This section follows a search for the biaxial strain in the (100) plane that gives NbAlO4 (P2_12_12) an in-plane stress of -3.287 GPa, within 0.300 GPa, the in-plane stress being calculated with optPBE-vdW in VASP 6.6.1. Only the settings -1, -0.5, +0.5 and +1 % are open to calculation, which means that the value in question has to be located within this fixed set.

A first calculation at -0.5 % yields -1.687 GPa.

It is known that more stretching needs more tensile stress. With the current value too high, this fixes the side on which the search must continue, and the run with -1 % returned -3.400 GPa.

This lies within the tolerance, and the search ends here.